### Share of Te replaced by S as a route to a target mean nearest-neighbour distance in Bi2Te2Se (P2/m)

At which share of Te replaced by S does the mean nearest-neighbour distance of Bi2Te2Se (P2/m) reach 2.8831 Å, within 0.0090 Å? Calculations with PBE+D3(BJ) in GPAW 26.7.0 answer this. The search is limited to the settings 0, 25, 50, 75 and 100 %, since runs are possible there and nowhere else.

The first run, at 100 %, gives 2.7994 Å. The first run used a setting at one end of the range, and its result was too low. Only settings on one side of it remain. The next run uses 75 % and gives 2.8246 Å. By a linear estimate from the last two runs, the target lies at about 17 %. The next run uses the nearest setting, 25 %, and gives 2.9145 Å. Drawing a straight line through the last two results puts the target near 42 %. The next run is at 50 %, the nearest setting available, and gives 2.8853 Å. This result is close enough to the target, so no further run is needed.

All runs are collected here in the order they were carried out.

```
share replaced (%)	mean nearest-neighbour distance (Å)
100	2.7994
75	2.8246
25	2.9145
50	2.8853
```